The aim is to identify, among 9 crystals of two elements, one with a volume per atom of 17.3 Å³ (within 0.6 Å³), calculating candidates one after another with PBEsol in GPAW.

The table that follows gives the mean atomic mass of each candidate, known in advance.

| candidate | structure | mean atomic mass (u) |
|---|---|---|
| ZnNi | R-3m | 62.04 |
| LaPb3 | Cu3Au type | 190.13 |
| TeO2 | P4_32_12 | 53.20 |
| HfO2 | P2_1/c | 70.16 |
| SnSe2 | rutile | 92.22 |
| Mn3Fe13 | P4/mmm | 55.67 |
| ZrTa2 | I4/mmm | 151.04 |
| Ti2N | I4_1/amd | 36.58 |
| Nb3Al | Pm-3n | 76.43 |

For crystals of two elements, earlier results indicate that the volume per atom is mostly larger where the mean atomic mass is higher. This relation was used to choose candidates. The search opens with TeO2, whose volume per atom comes out at 14.4 Å³. Since the value is below the target, the next choice is Nb3Al, whose mean atomic mass is higher at 76.43 u. The result is 17.0 Å³. The search thus ends with this crystal, which meets the target within the tolerance.